Which share of P replaced by Te gives RuPSe (P2_1/c) a distance to the site's neighbours of 2.3927 Å, within 0.0080 Å? We address this with r2SCAN calculations in the unnamed code. Calculations are available only at 0, 8.33, 12.5 and 25 %.

The initial setting is 25 %. It yields 2.5486 Å. The first run used a setting at one end of the range and gave a value that is too high. Only settings on one side remain. The next run therefore uses 8.33 %, which gives 2.5400 Å. The last step approached the target without reaching it. We push on to 0 % and obtain 2.3973 Å. The search is complete after three runs, as this result lies within the tolerance.